### Finding the biaxial strain in the (0001) plane that gives TaWN2 (P-6m2) a chosen density

For TaWN2 (P-6m2), we look for the biaxial strain in the (0001) plane that gives a density of 16.341 g/cm³, to within 0.040 g/cm³. Each run is an LDA calculation in Quantum ESPRESSO. The choice is restricted to -3.6, -2.4, -1.2 and 0 %, since these are the only settings at which a run can be made.

Our first calculation is made at 0 %. It gives 16.047 g/cm³.

So far the value is too low. Physics gives a clear hint here: stretching a crystal usually lowers its density. Following that hint, we move to -1.2 % and obtain 16.324 g/cm³.

The search is finished, since this value is close enough to 16.341 g/cm³. It took two runs.